## Adjustment of biaxial strain in the (0001) plane to reach a set mean nearest-neighbour distance for Ge3Sn (P3m1)

Calculations with PBEsol in VASP were used to find at which biaxial strain in the (0001) plane the mean nearest-neighbour distance of Ge3Sn (P3m1) came to 2.519 Å, within 0.001 Å. At no setting other than -0.8, 0, +0.8 and +1.6 % was a run possible.

A first calculation at -0.8 % yielded 2.501 Å. It was known that stretching a crystal usually moves its atoms apart. As the value was too low, +0.8 % was chosen next, and it gave 2.519 Å. This lay within the tolerance, and no further settings were tried.